Searching crystals that contain chlorine for a chosen density

One by one, 11 crystals that contain chlorine are calculated with PBE in Quantum ESPRESSO, with the goal of finding a density of 3.4 g/cm³ within 0.1 g/cm³. For every candidate, the mean atomic mass is known in advance and is given in the following table.

\begin{tabular}{lr}
\hline
candidate & mean atomic mass (u) \\
\hline
LiCuCl2 (P4/mmm) & 35.3 \\
CsRbBrCl (P4/mmm) & 83.4 \\
CuAgCl2 (R3m) & 60.6 \\
Pb2SbCl (P4/mmm) & 142.9 \\
Y2BrClO2 (P4mm) & 54.2 \\
GaAgSbCl (R3m) & 83.7 \\
LiCuBrCl (R3m) & 46.5 \\
K2LuAgCl6 (Fm-3m) & 57.4 \\
Li4ClF3 (Pm-3m) & 15.0 \\
Ca2ClF3 (R3m) & 28.8 \\
Sc4PClO4 (C2/m) & 31.0 \\
\hline
\end{tabular}

Earlier results give a useful pointer here: among crystals that contain chlorine, those with a higher mean atomic mass tend, in most cases, to have a higher density as well.

The search starts with GaAgSbCl, whose density is found to be 4.7 g/cm³. This is too high, so a crystal with a lower mean atomic mass is chosen next: LiCuBrCl, with a mean atomic mass of 46.5 u. It gives 3.5 g/cm³. Since this result falls within the tolerance, this is the crystal that was sought, found after two runs.